The question addressed was which of 11 crystals of space group R3m that contain phosphorus attains a transverse speed of sound of 3.24 km/s, within 0.07 km/s. The transverse speed of sound was calculated successively for single candidates, using PBEsol with the unnamed plane-wave code. The candidates are listed below together with their volume per atom, taken from earlier calculations.

| candidate | volume per atom (Å³) |
|---|---|
| AlB4As2P3 | 13.9 |
| AlGa4P5 | 20.2 |
| Al2GaIn2P5 | 22.3 |
| K4CdAsP | 36.2 |
| In5As3P2 | 27.0 |
| Al3GaSb3P | 26.6 |
| Cd2PCl | 27.2 |
| ZnSnAsP | 23.6 |
| Al3In2AsP4 | 22.8 |
| GaIn4P5 | 24.3 |
| Ga2In5P7 | 23.9 |

The selection is guided by earlier results for crystals of space group R3m that contain phosphorus, in which a larger volume per atom mostly went with a lower transverse speed of sound.

For AlGa4P5, calculated first, the result was 3.68 km/s.

A result above the target was obtained, so Al3In2AsP4 was selected, having a larger volume per atom of 22.8 Å³. The calculation gave 3.20 km/s.

This crystal is therefore the one that was sought, and the search is ended.